# Tuning the electron affinity of LiCl (rock salt) by thickness of a film with (110) faces

The electron affinity of LiCl (rock salt) is to be brought to 1.835 eV, within 0.010 eV, by choosing the thickness of a film with (110) faces. The calculations use GPAW 26.7.0 with PBE. Calculations can be done at 3.6, 9.1, 14.6 and 20 Å and at no other setting.

A first calculation at 14.6 Å yields 1.594 eV. Too low as it stands, the result leaves the direction open, so a second run is made at 3.6 Å, giving 1.832 eV. This is within the tolerance, and the search ends.